At which biaxial strain in its plane does the mean nearest-neighbour distance of AlSe (single layer) reach 2.440 Å, within 0.002 Å? This is determined here through r2SCAN calculations in GPAW. Only the settings -2, -1, 0, +1 and +2 % are accessible to the calculations.

The search begins at 0 %, which gives 2.452 Å.
At this stage the result is too high. It is known that stretching a crystal usually moves its atoms apart. The search therefore moves to -1 %, where the value is 2.441 Å.
The target is thereby reached within the tolerance, which ends the search after a total of two runs.